## Finding a crystal with a given effective hole mass among crystals of space group Cm that contain arsenic

This section searches 12 crystals of space group Cm that contain arsenic for one with an effective hole mass of 0.162 mₑ, to within 0.009 mₑ. Candidates are calculated one at a time with mBJ in VASP 6.6.1. The crystal structures used here had been relaxed beforehand with r2SCAN.

Earlier calculations give the band gap for each candidate, as shown in the following table.

| candidate | band gap (eV) |
|---|---|
| Al12SbAs2P9 | 1.6 |
| Al3GaIn2Sb5As | 0.9 |
| AlGa2As3 | 1.7 |
| Al3GaIn2SbAs5 | 1.3 |
| AlIn3SbAsP2 | 0.9 |
| Al2In4SbAs5 | 0.5 |
| Al4GaAs5 | 2.2 |
| Al4Ga2AsP5 | 2.2 |
| Al3Ga3SbAs5 | 1.3 |
| B6AsP5 | 1.9 |
| In6SbAsP4 | 0.9 |
| Ga3In4Sb4As3 | 0.4 |

For crystals of space group Cm that contain arsenic, it is known from earlier results that the band gap and the effective hole mass mostly rise together: those with a larger band gap tend to have a larger effective hole mass. This served as a guide in choosing.

1. Starting with AlGa2As3, the calculated effective hole mass is 0.218 mₑ.
2. Since the result lies above the target, the next candidate should have a smaller band gap. This is Al3GaIn2SbAs5, with 1.3 eV, and its calculation gives 0.216 mₑ.
3. This is too high, so a crystal with a smaller band gap is tried next: AlIn3SbAsP2, whose band gap is 0.9 eV. It gives 0.226 mₑ.
4. For AlIn3SbAsP2, the value moved away from the target rather than towards it. The band gap therefore does not determine the outcome on its own, and the search goes on. With the result too high, Al2In4SbAs5 is chosen next for its smaller band gap of 0.5 eV. It gives 0.166 mₑ.

This crystal is therefore the one that was sought, found after four runs.